## The pressure required for a target mean nearest-neighbour distance of HfS2 (CdI2 type)

At which pressure does the mean nearest-neighbour distance of HfS2 (CdI2 type) reach 2.5265 Å, within 0.0020 Å? optB88-vdW calculations in CP2K answer this. Calculations are available only at the following settings: 0, 2, 4 and 8 GPa.

A first run is made at 0 GPa. It gives 2.5492 Å.

The result is too high, and because pressure usually brings the atoms closer together, the next setting is 4 GPa. It yields 2.5274 Å.

With this value inside the tolerance, the search is complete after two runs.